Which of 12 crystals of two elements has a volume per atom of 27.665 Å³, within 0.800 Å³? The volume per atom is calculated for one candidate at a time, with rVV10 in the unnamed code.

The table below gives the known mean atomic mass of every candidate.

| candidate | mean atomic mass (u) |
|---|---|
| Ga2S3 (R-3m) | 47.1 |
| GeSe2 (I-42d) | 76.9 |
| SrO (rock salt) | 51.8 |
| WSe2 (Pnma) | 113.9 |
| CdO (rock salt) | 64.2 |
| Te2C (rutile) | 89.1 |
| C5F4 (P2_1/c) | 15.1 |
| TiS2 (R3m) | 37.3 |
| SeC (P2_13) | 45.5 |
| SiC (rock salt) | 20.0 |
| InS (R-3m) | 73.4 |
| BN (zinc blende) | 12.4 |

Among crystals of two elements, a higher mean atomic mass mostly goes with a larger volume per atom, according to earlier results. The search made use of this.

The first candidate is SiC. Its volume per atom is 8.464 Å³. The result is below the target. So the next candidate has a higher mean atomic mass: Te2C, at 89.1 u. It gives 35.074 Å³. The last two results define a straight line. It reaches the target near a mean atomic mass of 69.9 u. InS, with 73.4 u, is closest. It yields 27.454 Å³. The crystal meets the condition. The search took three runs.